# Adjusting biaxial strain in the (001) plane to reach a chosen band gap in KTaO3 (cubic perovskite)

The question is at which biaxial strain in the (001) plane the band gap of KTaO3 (cubic perovskite) comes to 2.29 eV, within 0.01 eV. The runs use rSCAN in Quantum ESPRESSO. These calculations start from structures relaxed with another method, PBEsol. Runs are possible only at -1.6, -0.8, 0, +0.8 and +1.6 %.

Start at 0 %. The run gives 2.27 eV.

The value so far is too low. A second run follows at −1.6 %, to see which way to go. Result: 2.31 eV.

Drawing a straight line through the last two results points to about −0.80 %. The next run is at −0.8 %, the nearest possible. It gives 2.29 eV.

This lies within the tolerance. The search is complete after three runs.

The runs are collected in the table below. The order is that of execution.

```
strain (%),band gap (eV)
0,2.27
-1.6,2.31
-0.8,2.29
```